**MgZn (CsCl type): setting the lattice parameter a by pressure**

The question is which pressure brings the lattice parameter a of MgZn (CsCl type) to 3.21 Å, within 0.01 Å. Calculations with PBEsol in VASP 6.6.1 answer it. The available settings are 0, 2.5, 5 and 7.5 GPa. No others can be run.

The search starts at 0 GPa. The result is 3.26 Å. So far the result is too high. Since pressure usually shortens the lattice parameters, the next setting is 2.5 GPa. It gave 3.21 Å. This is close enough to 3.21 Å. The search is complete.